This search asks which of 13 films with (100) faces reaches an ionisation energy of 6.0 eV, with a tolerance of 0.1 eV. The calculations use PBE in VASP 6.6.1 and treat the candidates one by one. Before these calculations, the crystal structures had already been relaxed with a different method, PBEsol. For each candidate we also know the band gap from previous calculations. These values are collected in the following table.

| candidate | crystal structure | film | band gap (eV) |
|---|---|---|---|
| BaHCl(100) | – | 9 Å, Ba at the surface | 3.59 |
| Ti2CO2(100) | I-4m2 | 9.8 Å | 0.19 |
| PbBr2(100) | rutile | 17.6 Å | 2.60 |
| SrTiO3(100) | I4/mcm | 11.0 Å | 2.56 |
| Si5C(100) | Imm2 | 3.5 Å | 0.87 |
| MgSiN2(100) | Pna2_1 | 13.2 Å | 2.25 |
| AlGa4As3P2(100) | I-4m2 | 3.9 Å | 1.64 |
| Al2GaInN4(100) | I-4 | 6.8 Å | 0.19 |
| MgZn4S5(100) | I-4 | 8.6 Å | 1.77 |
| Sc2GeTe4(100) | I-4m2 | 8.7 Å | 0.50 |
| MgGeN2(100) | Pna2_1 | 13.7 Å | 1.43 |
| Al2O3(100) | C2/m | 11.5 Å | 4.36 |
| In3SbAs2(100) | I-4m2 | 8.9 Å | 0.69 |

For films with (100) faces, earlier results suggest that a larger band gap usually goes together with a higher ionisation energy. This gives us a useful hint about which candidate to try next.

We begin with PbBr2(100), whose ionisation energy comes out as 6.5 eV. The result is too high. Following our rule, we turn to MgZn4S5(100), which has a smaller band gap of 1.77 eV, and obtain 6.0 eV. So this is the crystal we were looking for, with a result close enough to 6.0 eV. The search took two runs.